There are 10 crystals of space group C2 to choose from. The target is a Young's modulus of 182 GPa, with a tolerance of 6 GPa. The candidates are calculated one after another with MACE-MPA-0+D3(BJ) in MACE 0.3.16. The next table shows one value per candidate. It is the mean nearest-neighbour distance, taken from earlier calculations.

```
candidate     mean nearest-neighbour distance (Å)
YScN2                                      2.2861
ScHf2AlO7                                  1.9004
Cs2Ag2SiGeO6                               1.9746
Lu4SO5                                     2.1912
Li3Al2GaS6                                 2.3238
NaSbP2Se6                                  2.3434
AlGaP2Se8                                  2.2625
Hf3Si3N8                                   1.7962
Hg3TeS2                                    2.4912
HfTiI8                                     2.7111
```

The choice of candidate follows earlier results. For crystals of space group C2, the Young's modulus mostly falls as the mean nearest-neighbour distance rises.

For the first run, I chose NaSbP2Se6. Its calculated Young's modulus is 24 GPa. The result falls short of the target. The next crystal needs a smaller mean nearest-neighbour distance. ScHf2AlO7 fits this with 1.9004 Å. Its result is 186 GPa. This crystal meets the target. No further candidates need to be checked.